# Finding the biaxial strain in the (001) plane that gives HfO2 (I4_1/amd) a chosen minimum direct gap

This section determines the biaxial strain in the (001) plane that brings the minimum direct gap of HfO2 (I4_1/amd) to 7.351 eV within 0.020 eV. The calculations use PBE0@PBE in GPAW. Before these calculations, we relax the crystal structures with PBE. We can run the calculation only at -3, -2, -1 and 0 %.

A first calculation at 0 % returns 7.240 eV. An extreme setting starts the search, and its result falls short of the target. This leaves candidates on one side only. Among them, −1 % comes next and gives 7.361 eV. The value falls within the tolerance, which concludes the search. To reach exactly 7.351 eV, interpolation between the runs suggests about −0.92 %.